Among 11 crystals that contain magnesium, the aim is to find one whose formation energy equals -1.856 eV/atom to within 0.100 eV/atom. Candidates are calculated one after another with SevenNet-l3i5 in SevenNet 0.13.0. Each candidate's mean atomic mass is known in advance and appears in the following table.

```
candidate,structure,mean atomic mass (u)
Y4MgScOs2,R-3m,100.7
Mg2Pt,P6_222,81.2
LiMg2Au,Heusler,63.1
MgBi2,P6/mmm,147.4
Mg3CdF8,C2/m,28.1
Mg2TiO4,I-42d,22.9
MgZn2CuO4,P3m1,35.3
Mg5Zn3Cd2Te10,Pm,90.9
MgZn2O3,P3m1,33.8
MgCd2Hg3Te6,P3m1,134.7
MgSi2SnO7,C2,28.3
```

Within crystals that contain magnesium, earlier results link a higher mean atomic mass to a higher formation energy in most cases. The candidates are chosen accordingly. The search starts with LiMg2Au, whose formation energy comes out as -0.470 eV/atom. Because the result is too high, Mg2TiO4 is calculated next. Its mean atomic mass of 22.9 u is lower, and it yields -2.836 eV/atom. A straight line through the last two results places the target at a mean atomic mass of about 39.6 u. Of the remaining candidates, MgZn2CuO4 comes closest with 35.3 u, and it gives -1.458 eV/atom. The last two results, joined by a straight line, point to a mean atomic mass of about 31.7 u. MgZn2O3, with 33.8 u, is the closest remaining candidate and gives -1.840 eV/atom. This crystal matches the target -1.856 eV/atom, so the search stops here after four runs.